Search among crystals of space group R-3c that contain oxygen for a given band gap

Task: among 11 crystals of space group R-3c that contain oxygen, find one with a band gap of 5.255 eV ± 0.100 eV. Candidates are calculated one by one with HSE06@PBE in GPAW 26.7.0. The calculations used structures previously relaxed with PBEsol. Known mean atomic masses of the candidates:

```
candidate,mean atomic mass (u)
LiNO3,13.79
Cs6Cl4O,86.84
TaAgO3,67.36
Ba4PtO6,76.40
Cs6I4O,120.10
Ga2O3,37.49
YAlO3,32.78
AlGaO3,28.94
InBO3,34.73
CdCO3,34.48
Y2O3,45.16
```

In earlier results for crystals of space group R-3c that contain oxygen, the band gap is mostly smaller where the mean atomic mass is higher. This was taken as a guide for the search among crystals of space group R-3c that contain oxygen.

InBO3 is calculated first: 4.700 eV. Below target, hence a candidate with a lower mean atomic mass: LiNO3 (mean atomic mass 13.79 u) gives 5.228 eV. This result meets the target of 5.255 eV, so the crystal sought has been found, after two runs.